Finding the pressure that gives H2SeO3 (P1) a wanted lattice parameter b

The task: find the pressure at which H2SeO3 (P1) has a lattice parameter b of 5.0602 Å, to within 0.0030 Å. Each run is an r2SCAN+D3(BJ) calculation in VASP. Only the settings 0, 2, 4 and 6 GPa are available for runs.

A first run at 2 GPa gives 5.0474 Å. Because pressure usually shortens the lattice parameters, a value that is too low points to 0 GPa. That run gives 5.0588 Å. This is within the tolerance, so the search stops here.